### Selecting from crystals of space group P6_3/mmc by density

Target density 4.598 g/cm³, tolerance 0.100 g/cm³, among 13 crystals of space group P6_3/mmc. Calculations one candidate at a time, PBE+D3(BJ) in CP2K. The mean atomic mass is already known for each candidate:

| candidate | mean atomic mass (u) |
|---|---|
| CaMg2 | 29.6 |
| SiO2 | 20.0 |
| InSe | 96.9 |
| SiC | 20.0 |
| Li3Ag | 32.2 |
| SrSnS3 | 60.5 |
| GeC | 42.3 |
| InTe | 121.2 |
| AlN | 20.5 |
| K3Sb | 59.8 |
| Na3Sb | 47.7 |
| AlInSe3 | 75.7 |
| SnS2 | 60.9 |

Earlier results for crystals of space group P6_3/mmc show that a higher mean atomic mass mostly goes with a higher density. This guides the choice of the next candidate.

First run on Li3Ag: 3.434 g/cm³.

A higher mean atomic mass should raise the result. Candidate K3Sb (59.8 u) gives 2.360 g/cm³.

The value for K3Sb went the wrong way. The mean atomic mass is evidently not the only factor. Since the value is below the target, InTe follows, with its higher mean atomic mass of 121.2 u. It gives 5.605 g/cm³.

Linear estimate from the last two results: mean atomic mass about 102.1 u. Closest remaining candidate InSe (96.9 u) gives 5.404 g/cm³.

Since the value is above the target, AlInSe3 follows, with its lower mean atomic mass of 75.7 u. It gives 5.166 g/cm³.

The result is too high. The next candidate is SnS2, with a lower mean atomic mass of 60.9 u. It gives 4.636 g/cm³.

This crystal meets the target within tolerance, found after six runs. End of search.